Ge (diamond): finding the strain along [111] under uniaxial stress that gives a chosen uniaxial stress

Which strain along [111] under uniaxial stress puts the uniaxial stress of Ge (diamond) at 1.1 GPa, within 0.2 GPa? Calculations with PBEsol in Quantum ESPRESSO settle it. Runs are only available at -1.6, -0.8, +0.8 and +1.6 %.

I started at −0.8 % and got −1.1 GPa.

Since more stretching needs more tensile stress and the value so far is too low, +0.8 % is the next setting to try. It gives 1.1 GPa.

That is within the tolerance, so the search stops here.